# Which of the crystals that contain copper has the wanted Debye temperature

This record follows a search through 12 crystals that contain copper for a Debye temperature of 469 K, within 10 K. Each candidate is calculated in turn with PET-OMAD-S, using UPET 0.3.1.

The mean atomic mass of each candidate is already known and is listed below.

| candidate | mean atomic mass (u) |
|---|---|
| ZrTaCu2 (P-6m2) | 99.82 |
| Al2NiCu (Heusler) | 44.05 |
| Zn3Cu7Au2 (P321) | 86.24 |
| HfTaCu2 (P-6m2) | 121.63 |
| CuIr (P-1) | 127.88 |
| Cu2AgSn (Pm) | 88.42 |
| Cu2As (P4/nmm) | 67.34 |
| BaSrCu4O4 (I-4m2) | 54.31 |
| Al2InCu3O6 (C2/m) | 37.95 |
| In2CuAgSe4 (I-4) | 89.62 |
| Al2Cu (antifluorite) | 39.17 |
| Ga2CuPS2 (I-4m2) | 49.68 |

For crystals that contain copper, earlier results suggest that a higher mean atomic mass usually comes with a lower Debye temperature, and the search follows this. The search begins with ZrTaCu2, and the result is 171 K. The value lies below the target. The next candidate, Al2InCu3O6, has a lower mean atomic mass of 37.95 u and yields 496 K. A straight line through the two latest results meets the target at a mean atomic mass of about 43.09 u, so the next candidate is Al2NiCu, at 44.05 u. It yields 404 K. A linear estimate from the last two results points to a mean atomic mass of about 39.74 u. The closest candidate left is Al2Cu, at 39.17 u. It gives 476 K. That matches the target of 469 K, so this crystal is the one sought.